The question was at which strain along [0001] under uniaxial stress the density of AlGaO3 (R32) comes to 4.99 g/cm³, within 0.01 g/cm³. We answered it with PBE calculations in VASP 6.6.1. Calculations are available only at 0, +1.2, +2.4 and +3.6 %.

The initial run at 0 % resulted in 5.10 g/cm³. So far the result is too high. It is known that stretching a crystal usually lowers its density. The search therefore moves to +2.4 %. There the value is 5.03 g/cm³. The last two runs define a straight line that meets the target at roughly +3.8 %. The nearest setting we could use was +3.6 %, and it gave 4.99 g/cm³. This lies within the tolerance of the target value. No further runs are needed.

The table that follows reports each run in the order of calculation.

```
strain (%)	density (g/cm³)
0	5.10
2.4	5.03
3.6	4.99
```